Aim: among 12 crystals that contain nitrogen, find one with a minimum direct gap of 1.01 eV (tolerance 0.20 eV). Each candidate is calculated in turn with G0W0@PBE, using VASP. Before these runs the structures were relaxed with a different method, r2SCAN.

Candidates with their known mean atomic mass:

```
candidate         mean atomic mass (u)
MgBe2N2 (P-3m1)                     14
YGa5N6 (P-3m1)                      43
ScAlBN3 (P3m1)                      21
ZnAl2SnN4 (Pm)                      37
In3BN4 (P3m1)                       51
MgCN2 (R-3m)                        16
InAlN2 (P-6m2)                      42
YScAl2N4 (P4mm)                     30
Y2ScInN4 (P4mm)                     49
YScIn2N4 (P4mm)                     52
YScGa2N4 (P4mm)                     41
Ca2H3NO6 (P-62m)                    16
```

Earlier results for crystals that contain nitrogen show that those with a higher mean atomic mass mostly have a smaller minimum direct gap. Used this to choose the next candidate. Began with InAlN2 and got 2.18 eV. That is above the target. Moved to a higher mean atomic mass with Y2ScInN4, at 49 u. Result: 0.96 eV. This is the crystal sought (target 1.01 eV). Search stopped after two runs.